To find which of 10 crystals that contain nitrogen has a maximum zone-centre phonon frequency without LO shift of 830.43 cm⁻¹ within 10.00 cm⁻¹, I calculated the candidates one by one using GPAW at the PW91 level. For all candidates the mean atomic mass is known beforehand, as shown here.

```
candidate,structure,mean atomic mass (u)
BN,wurtzite,12
YAlN2,P4/mmm,36
InAlN2,P4/mmm,42
InN,wurtzite,64
GaAlN2,P4/mmm,31
Si3N4,I-43d,20
AlBPN,P3m1,21
ScAlN2,P4/mmm,25
LiZnN,half-Heusler,29
GaAlN2,R3m,31
```

The choice was guided by earlier results for crystals that contain nitrogen, in which a higher mean atomic mass mostly came with a lower maximum zone-centre phonon frequency without LO shift.

A first calculation for GaAlN2 (R3m) gave 707.88 cm⁻¹. With the result too low, a lower mean atomic mass was called for, and AlBPN (21 u) came next, giving 825.82 cm⁻¹. Its value matches the target of 830.43 cm⁻¹ within the tolerance, so this is the crystal I was looking for.